The aim is to find the strain along [1-100] under uniaxial stress at which HfVCN (R3m) has a transverse strain of 0.177 % to within 0.040 %, using PET-MAD-S 1.6 in UPET 0.3.1. We can carry out calculations at -1.5, -0.75, +0.75 and +1.5 %, and at no other settings.

We started at +1.5 %, which gives -0.386 %.

The value so far is too low. Since a crystal that is stretched in one direction usually shrinks across it, the next run uses +0.75 %, which gives -0.196 %.

Drawing a straight line through the last two results suggests about -0.72 %. The nearest setting we can use is -0.75 %, giving 0.197 %.

That is within the tolerance of the target, so the search stops here.